On the biaxial strain in the (11-20) plane required for a prescribed mean nearest-neighbour distance of NiAs (NiAs type)

Using VASP at the PBE level, we search for the biaxial strain in the (11-20) plane at which the mean nearest-neighbour distance of NiAs (NiAs type) equals 2.4614 Å within 0.0008 Å. In the present work, only the settings -1, 0, +1 and +2 % were accessible to calculation.

The first run, at 0 %, gives 2.4551 Å. The value obtained so far is too low. Since stretching a crystal usually moves its atoms apart, the next run used +1 %, which gave 2.4585 Å. From a linear estimate through the last two points, the target is expected near +1.9 %. We therefore run at +2 %, the closest available setting, and obtain 2.4619 Å. The value thus meets the target of 2.4614 Å within the stated tolerance, and the search ends here after three runs.